Here the goal is a pressure of −9.5 GPa for BAs (zinc blende), within 0.8 GPa, and the setting to vary is volume per atom. All runs use RPBE+D4 in VASP. Runs were only possible at 12.808, 13.081, 13.354, 13.626, 14.171 and 14.444 Å³, so the answer is limited to those points.

The first run, at 13.081 Å³, gives 1.6 GPa.

Given that a smaller volume means a higher pressure and that the result is too high, 13.354 Å³ is next. That run returned −1.4 GPa.

Based on a straight line through the previous two runs, about 14.09 Å³ should do it. Running at 14.171 Å³, the nearest option, gives −9.3 GPa.

That is within tolerance of the target, so the search stops here.

If you want to check the numbers, every run is in the table below, in the order of the steps above.

| volume per atom (Å³) | pressure (GPa) |
|---|---|
| 13.081 | 1.6 |
| 13.354 | −1.4 |
| 14.171 | −9.3 |